Search for a wanted density of states near the Fermi level among crystals that contain titanium

We look for a crystal with a density of states near the Fermi level of 0.42 states/eV per atom, within 0.02 states/eV per atom, among 8 crystals that contain titanium. Candidates are calculated one at a time with optB86b-vdW, using VASP 6.6.1. Previous calculations provide the mean nearest-neighbour distance for all candidates, summarised here.

```
candidate    structure  mean nearest-neighbour distance (Å)
TiCdTeO2        P4/mmm                                2.282
TiAlCoCu          Pmm2                                2.414
TiCu2W            Pmm2                                2.648
HfTi3Si2Ge2         Pm                                2.560
Ti2VCN2         I4/mmm                                2.080
TiWN2           P4/mmm                                2.141
ZrTi2TaSi4        Pmmm                                2.622
TiNi4Ge3         Im-3m                                2.545
```

Among crystals that contain titanium, a larger mean nearest-neighbour distance has mostly gone together with a higher density of states near the Fermi level in earlier results, and the search uses this to choose the next candidate.

The search begins with ZrTi2TaSi4. Its density of states near the Fermi level is 0.56 states/eV per atom.

That is too high. A candidate with a smaller mean nearest-neighbour distance is needed, so TiNi4Ge3 (2.545 Å) comes next and gives 0.73 states/eV per atom.

For TiNi4Ge3, the value moved away from the target rather than toward it. The mean nearest-neighbour distance is therefore not all that counts, and the search goes on. Since the value is too high, the next choice is TiWN2, with a smaller mean nearest-neighbour distance of 2.141 Å. The result is 0.53 states/eV per atom.

The result is above the target. We therefore move to a crystal with a smaller mean nearest-neighbour distance, namely Ti2VCN2 (2.080 Å), which gives 0.42 states/eV per atom.

That value is close enough to 0.42 states/eV per atom, so this crystal is the one sought, found after four runs.